Crystals that contain tantalum with a desired minimum direct gap

Among 8 crystals that contain tantalum, we seek one with a minimum direct gap of 0.6 eV ± 0.1 eV, computing candidates in turn with LDA using Quantum ESPRESSO. Earlier calculations give the formation energy of each candidate:

| candidate | structure | formation energy (eV/atom) |
|---|---|---|
| TaNbN2 | Imm2 | -1.550 |
| Ta2VSbO10 | Pm | -2.600 |
| LaTaO4 | Cmc2_1 | -3.593 |
| KLiTaNbO6 | R3 | -2.932 |
| Ba2TaAlO6 | Fm-3m | -3.419 |
| TaVO5 | Pm | -2.805 |
| Na3TaSb2O9 | P-3m1 | -2.177 |
| Li2TaNbO6 | R-3 | -2.963 |

Among crystals that contain tantalum, a higher formation energy has mostly gone with a smaller minimum direct gap in earlier results, and this guides the search.

The calculation begins with Li2TaNbO6 and yields 3.0 eV. This is too high, so a crystal with a higher formation energy follows: TaNbN2 (-1.550 eV/atom), giving 0.7 eV. This crystal fulfils the requirement, and the search is complete after two runs.